Tuning the band gap of TiO2 (Pbca) by varying the shear strain between [010] and [001]

Here it is shown how the shear strain between [010] and [001] can be found at which the band gap of TiO2 (Pbca) equals 2.403 eV to within 0.006 eV. Each run is a calculation with PBE in Quantum ESPRESSO 7.5. Runs are restricted to a fixed set of settings, namely 0, +1.8, +3.6 and +5.4 %.

To begin with, a calculation is made at 0 %. It gives 2.383 eV. A value that is too low was found at the first setting, which lies at the edge of the available range. All remaining candidates are on one side of it. +3.6 % is therefore chosen, and the result is 2.445 eV.

A linear estimate from the last two runs puts the target at about +1.2 %. Since the nearest setting that can be used is +1.8 %, the next run is made there. It gives 2.400 eV. The difference from the target, 2.403 eV, is now within the tolerance, so the search can be ended.